Among 9 single layers, a crystal with an effective electron mass of 0.26 mₑ ± 0.02 mₑ is sought. Candidates are calculated one by one with MS2 in GPAW 26.7.0. The crystal structures were relaxed beforehand with r2SCAN.

Earlier calculations give the following values of the band gap for the candidates.

| candidate | band gap (eV) |
|---|---|
| CdH2O2 | 2.57 |
| CaH2O2 | 4.19 |
| Ga8Se5S3 | 2.49 |
| ZnI2 | 2.31 |
| Ga8TeSe5S2 | 2.10 |
| CdI2 | 2.83 |
| Ga8Te3Se5 | 1.94 |
| ZnH2O2 | 2.58 |
| NiH2O2 | 1.44 |

In earlier results for single layers, band gap and effective electron mass mostly rise together, with a larger band gap corresponding to a larger effective electron mass. Candidates are chosen accordingly. Starting with ZnH2O2 gives 0.54 mₑ. Since the result exceeds the target, the search turns to Ga8Te3Se5, whose band gap is smaller, at 1.94 eV. Its result is 0.20 mₑ. A straight line through the previous two results gives a band gap of about 2.05 eV for the target. Next is Ga8TeSe5S2 (2.10 eV), the nearest remaining, with 0.26 mₑ. With a deviation from 0.26 mₑ inside the tolerance, this crystal is the one sought.